We look for the strain along a shortest lattice vector under uniaxial stress at which BiSbTeSe2 (single layer) has a film height of 7.14 Å, within 0.01 Å. All runs use PBEsol in VASP 6.6.1. Runs are possible only at 0, +1, +2 and +4 %.

Run 1 at 0 % gives 7.19 Å.

Since the first run, at an extreme setting, came out too high, settings on only one side are left. Next: +2 %, giving 7.14 Å.

This is within tolerance of the target, so the search ends.